The candidates are 13 films that contain tin, and the target is an electron affinity of 5.2 eV, within 0.1 eV. Calculations with PBEsol in VASP treat them one at a time.

The following table collects the mean nearest-neighbour distance of each candidate from earlier calculations.

```
candidate          crystal structure                     film  mean nearest-neighbour distance (Å)
SnO2(110)                   I4_1/amd                    5.7 Å                                 1.98
Ge2SnN4(010)                  P2_1/m                    4.8 Å                                 1.83
Sn2Sb2Te4Se(010)                  Cm                   12.2 Å                                 2.84
HgSnN2(11-20)                    R3m                    5.4 Å                                 2.03
GeSnTeS(11-20)                   R3m                    8.2 Å                                 2.57
ZnSn2O5(001)                    Cmcm                   10.3 Å                                 1.99
GeSn2N4(010)                  P2_1/m                    8.3 Å                                 1.90
CdSnO3(0001)                     R-3                   10.0 Å                                 2.09
MgSnCS(11-20)                    R3m                    3.8 Å                                 2.13
TiSnS4(110)                     Imma                    7.5 Å                                 2.38
SnPb4Se3S2(11-20)               R-3m                    4.2 Å                                 2.72
Sn2TeS(010)                       Cm                    6.4 Å                                 2.68
CdGeSnO4(010)                      –  10 Å, Ge at the surface                                 2.07
```

Earlier results for films that contain tin show that those with a larger mean nearest-neighbour distance mostly have a smaller electron affinity, and this guides the choice of candidates.

The first candidate is GeSn2N4(010), with an electron affinity of 5.6 eV.

With the result above the target, the search moves to a larger mean nearest-neighbour distance and takes CdGeSnO4(010) (2.07 Å), which gives 4.6 eV.

A straight line through the last two results puts the target at a mean nearest-neighbour distance of about 1.97 Å. Of the remaining candidates, SnO2(110) comes nearest with 1.98 Å and gives 5.2 eV.

This is the crystal sought, and the search ends.